# Setting the minimum direct gap of BPO4 (I-4) through adjustment of the biaxial strain in the (100) plane

The aim is to find the biaxial strain in the (100) plane at which the minimum direct gap of BPO4 (I-4) reaches 7.120 eV, to within 0.030 eV. This is answered with PBEsol calculations in Quantum ESPRESSO. Runs may be carried out at -1.5, 0, +1.5 and +3 %, and at no other settings.

Run one is made at 0 % and gives 7.543 eV. The value is too high. With only one point there is no indication of direction, so a second run follows at +1.5 %, giving 7.330 eV. The last two points, joined by a straight line, meet the target at around +3.0 %. Taking the nearest available setting, +3 %, the result is 7.110 eV. With this the target of 7.120 eV is met to within tolerance, and no further runs are needed.